Which biaxial strain in the (100) plane gives GaAl3N4 (I-42m) a Poisson's ratio of 0.268, to within 0.003? PBEsol runs in Quantum ESPRESSO settle this. Only the settings -4.5, -3, -1.5 and 0 % are available for runs.

A first run at 0 % yields 0.255. With the first run at the edge of the range already too low, the remaining candidates all lie on one side. The next is -3 %, with 0.285.

A linear estimate from the last two runs gives about -1.3 %. The next run uses the nearest setting, -1.5 %, and gives 0.267. This lies within the tolerance of the target, so no further run is needed. Total: three runs.